## Screening crystals that contain rhodium by density

Which of 12 crystals that contain rhodium has a density of 8.4 g/cm³, within 0.3 g/cm³? Density is calculated one candidate at a time with PET-MAD-S 1.6 in UPET.

Known mean atomic mass of the candidates:

```
candidate    structure  mean atomic mass (u)
RhSb3             Im-3                 117.0
MgRh6P4          P-6m2                  69.6
RhSi            P2_1/c                  65.5
Rb2LiRhF6        P-3m1                  39.5
TiAl2Rh           P3m1                  51.2
Al2Rh           P4/mmm                  52.3
Hf3Rh3SiGe2        P-6                 113.1
LiAl2Rh        Heusler                  41.0
PtRhMo6         P4/mmm                 109.2
RhO2            rutile                  45.0
RhRu3            P-6m2                 101.5
Rh9Mo            P-6m2                 102.2
```

The choice is guided by earlier results for crystals that contain rhodium: where the mean atomic mass is higher, the density is mostly higher.

First candidate: PtRhMo6, density 11.9 g/cm³. This is too high, so a crystal with a lower mean atomic mass is taken next: MgRh6P4, whose mean atomic mass is 69.6 u. It gives 8.4 g/cm³. That meets the target. The search ends with this crystal after two runs.